# On the biaxial strain in its plane required for a given film height of Bi2S3 (single layer)

For Bi2S3 (single layer), the biaxial strain in its plane is sought at which the film height comes to 6.53 Å, within 0.02 Å. Each run is a calculation with r2SCAN in the unnamed code. The set of settings at which calculations were possible is limited to -2, -1, 0, +1 and +2 %.

Calculated at 0 %, the value is 6.35 Å.
This falls below the target. A second calculation, at +1 %, is needed to determine the direction of change, and it gives 6.24 Å.
A straight line through the last two results reaches the target at about -1.6 %. The nearest available setting is -2 %, which gives 6.53 Å.
This value meets the target of 6.53 Å within the tolerance, so no further runs are required.